The question is at which share of Mo replaced by Fe the lattice parameter c of MoC (WC type) reaches 2.827 Å, within 0.004 Å. This can be answered with calculations using MACE-MPA-0 in MACE. Only the following settings can be run: 0, 5.56, 12.5 and 25 %.

At 5.56 % the result is 2.841 Å. The value is above the target. With only one point the direction is unknown, so I tried 0 % next, which gives 2.854 Å. A straight line through the last two runs reaches the target at about 11.5 %. The nearest available setting is 12.5 %, which gives 2.826 Å. That falls within the tolerance around the target, which ends the search.